## Finding the pressure that gives MgVAsO6 (Cm) a target lattice parameter c

This search looks for the pressure that brings the lattice parameter c of MgVAsO6 (Cm) to 6.4644 Å within 0.0090 Å, using UPET 0.3.1 with PET-OMAD-S. Calculations are possible at 0, 1.5, 3 and 4.5 GPa, and at no other settings.

The first run, at 0 GPa, gives 6.6101 Å. The current result is too high. It is known that pressure usually shortens the lattice parameters, so the search continues with 3 GPa. This gives 6.4613 Å. Since the value is within the tolerance, the workflow stops at this point. An interpolation between the calculated points puts exactly 6.4644 Å at around 2.94 GPa.